## Screening crystals that contain thallium for a target mean nearest-neighbour distance

The question is which of 13 crystals that contain thallium has a mean nearest-neighbour distance of 2.3267 Å, within 0.0500 Å. The mean nearest-neighbour distance is calculated with PBEsol in VASP 6.6.1, one candidate at a time.

The mean atomic mass of each candidate, known in advance, is listed here.

```
candidate    structure  mean atomic mass (u)
Tl2BiSbSe4        C2/m                 131.9
LaTlHg2        Heusler                 186.1
K2ScTlBr6        Fm-3m                  80.7
Li2TlCuO2         I4mm                  52.3
TlCu7O4           C2/m                  59.4
Ba2NaTlI6       P4/mmm                 126.3
Zr2GaTlO6         Amm2                  55.3
YTlSn2O6         I-42m                  62.7
AlTlAsP            R3m                  84.3
AlTlPN          Pmc2_1                  69.1
YTl          CsCl type                 146.6
CsRbTlSbCl6      F-43m                  75.7
TlFeAg2S4          I-4                  75.5
```

Earlier results for crystals that contain thallium show that those with a higher mean atomic mass mostly have a larger mean nearest-neighbour distance. That is a useful guide when choosing the next candidate.

I started with Tl2BiSbSe4, which gives 2.9662 Å. To bring the value down, the next candidate needs a lower mean atomic mass. That is AlTlAsP, with 84.3 u, which gives 2.4427 Å. Drawing a straight line through the last two points, the target sits near a mean atomic mass of 73.8 u. The closest remaining crystal is TlFeAg2S4, at 75.5 u, which gives 2.3236 Å. So this crystal is the one, found after three runs.